Minimum direct gap of Cs2Au2I3Cl3 (Fmm2) as a function of strain along [001] under uniaxial stress

The aim is to set the strain along [001] under uniaxial stress so that Cs2Au2I3Cl3 (Fmm2) reaches a minimum direct gap of 0.647 eV, to within 0.005 eV. Calculations with PBE in VASP are used for this. Calculations can be run at -1.2, 0, +1.2 and +2.4 %, and at no other setting.

To begin, we take +2.4 %. This yields 0.612 eV. Starting at an extreme setting gave a value that was too low. Only one direction is now open. The next run uses 0 % and returns 0.675 eV. Fit a straight line to the last two points. It meets the target at about +1.1 %. So the next run is at +1.2 %, the nearest setting, and gives 0.644 eV. That lies within the tolerance. The search is complete after three runs.